# Screening crystals of space group P3m1 by effective electron mass

Target: an effective electron mass of 0.320 mₑ, within 0.010 mₑ. Candidates: 10 crystals of space group P3m1. Each is calculated in turn with r2SCAN, using GPAW 26.7.0. Known minimum direct gaps of the candidates, from earlier calculations:

| candidate | minimum direct gap (eV) |
|---|---|
| Mg3Zn3TeS5 | 0.997 |
| Ga6As5P | 1.111 |
| GaBP2 | 1.240 |
| Cu2BrCl | 0.894 |
| Cd6TeSeS4 | 0.296 |
| ZrHfSnO6 | 3.674 |
| SiC5 | 3.640 |
| Ca2Mg4Bi3P | 1.070 |
| Ca2Mg4Bi3Sb | 1.452 |
| Al3P2N | 0.598 |

For crystals of space group P3m1, a larger minimum direct gap has mostly gone with a larger effective electron mass in earlier results, and the choice follows this.

First candidate: Ga6As5P, with 0.067 mₑ. Too low, so next a crystal with a larger minimum direct gap: SiC5, at 3.640 eV. It gives 0.418 mₑ. The result is above the target. A smaller minimum direct gap is needed, so Ca2Mg4Bi3Sb (1.452 eV) comes next and gives 0.314 mₑ. This matches the target of 0.320 mₑ, so this crystal is the one sought. The search ends after three runs.